# The band gap across crystals of space group P3m1: finding a match to a target

The task is to find, among 12 crystals of space group P3m1, a crystal whose band gap is 1.71 eV to within 0.05 eV. Candidates are computed one by one with GLLB-SC in GPAW. Structural relaxation was carried out earlier with PBEsol and not repeated for these calculations.

As a guide, the following table lists the mean atomic mass of each candidate, which is known beforehand.

| candidate | mean atomic mass (u) |
|---|---|
| MgBeHg2S4 | 70.34 |
| Al4GaInP6 | 39.86 |
| Cd3HgSeS3 | 89.12 |
| Al5GaSb6 | 77.93 |
| Cd3HgTe4 | 131.03 |
| Zn2Cd2Te2SeS | 90.23 |
| Zn2SnS3 | 57.61 |
| Zn3Cd2HgTe6 | 115.60 |
| Al4GaInN6 | 31.38 |
| Cd2TeSe | 107.85 |
| YGa4InN6 | 47.22 |
| MgZn2CdSe4 | 72.92 |

We choose with a rule drawn from earlier results for crystals of space group P3m1: a higher mean atomic mass mostly means a smaller band gap.

We calculate Al4GaInP6 first and obtain 2.12 eV. The result lies above the target. We therefore move to Zn2SnS3, with a higher mean atomic mass of 57.61 u, and obtain 1.25 eV. A linear estimate based on the last two results suggests a mean atomic mass of about 48.22 u. We therefore calculate YGa4InN6, whose mean atomic mass of 47.22 u is the nearest remaining, and find 1.68 eV. This result is within the tolerance of the target value, so the search stops, having needed three runs.